We searched for the pressure that brings the volume per atom of NaNbSO2 (P4/mmm) to 13.637 Å³ within 0.080 Å³, using PBEsol in the unnamed code. No setting other than 0, 5, 10, 15 and 20 GPa can be run.

The run at 0 GPa comes first and gives 15.225 Å³. With the value too high and given that pressure lowers the volume per atom, the search continues at 10 GPa: 14.294 Å³. A straight line through the last two runs reaches the target near 17.1 GPa. The nearest available setting, 15 GPa, gives 13.926 Å³. A linear estimate from the last two runs puts the target at about 18.9 GPa, so we run the closest setting, 20 GPa, and get 13.602 Å³. This lies close enough to the target of 13.637 Å³, and the search is complete after four runs.